The question here is at which biaxial strain in the (100) plane the volume per atom of TiPdSi2 (Pmc2_1) comes within 0.01 Å³ of 14.89 Å³. I answered it with PET-OMat-S calculations in UPET 0.3.1. My runs can be set up at -1, -0.5, 0, +0.5 and +1 % and nowhere else.

A first calculation at 0 % gives 14.95 Å³.

So far the value is too high. Since stretching a crystal usually gives it more volume, I moved to −0.5 %, which gives 14.89 Å³.

This is within the tolerance, so I ended the search here.